Calculations with MACE-MPA-0+D3(BJ) in MACE determine at which biaxial strain in the (0001) plane the mean nearest-neighbour distance of MoSe2 (P6_3/mmc) reaches 2.5249 Å, to within 0.0009 Å. Calculations are available only at -1.5, -0.75, 0, +0.75 and +1.5 %.

The search starts at +1.5 %, which gives 2.5429 Å.

So far the result is too high. Because stretching a crystal usually moves its atoms apart, the search moves to 0 %. The result there is 2.5337 Å.

A straight line through the last two runs reaches the target at about −1.43 %. The nearest available setting, −1.5 %, gives 2.5253 Å.

This is within the tolerance, so the search ends.